**Screening point defects in crystals that contain niobium by change in volume per atom**

Among 11 point defects in crystals that contain niobium, we look for one with a change in volume per atom of 4.701 %, to within 0.200 %. Candidates are calculated one after another with rev-vdW-DF2 in VASP 6.6.1.

Table: distance to the site's neighbours for each candidate, taken from earlier calculations.

| candidate | crystal structure | defect | mean distance to neighbours (Å) |
|---|---|---|---|
| NbPt2Se6 | P-3m1 | 12.5% Bi | 2.792 |
| NbMoTeSe3 | P3m1 | As-doped, cell of 24 atoms | 2.561 |
| NbMo3Se8 | P-6m2 | P-doped, cell of 36 atoms | 2.419 |
| NbMnBr6 | P-31m | 5.56% S | 2.328 |
| NbWTe3S | P3m1 | As-doped, cell of 24 atoms | 2.598 |
| NbWTe4 | P-6m2 | Sb-doped, cell of 24 atoms | 3.016 |
| NbSbI | P-6m2 | 25% Te | 2.762 |
| NbWSe3S | P3m1 | 16.7% As | 2.570 |
| NbMo3Se4S4 | Pm | 12.5% Sb | 2.885 |
| NbSnSe2S2 | P3m1 | Sb-doped, cell of 24 atoms | 2.712 |
| Nb2WMoSe8 | Pmm2 | Cl-doped, cell of 24 atoms | 2.566 |

For point defects in crystals that contain niobium, earlier results link distance to the site's neighbours and change in volume per atom: where the distance to the site's neighbours is larger, the change in volume per atom is mostly larger. This trend guides the choice. For the first candidate, Cl-doped Nb2WMoSe8, the result is -0.478 %. The result is too low. With a larger distance to the site's neighbours of 2.885 Å, NbMo3Se4S4 with 12.5% Sb is next and gives 1.661 %. The value falls short of the target. A crystal with a larger distance to the site's neighbours is next, Sb-doped NbWTe4 with 3.016 Å, and it gives 4.707 %. The match is within the tolerance, so the search over crystals is complete.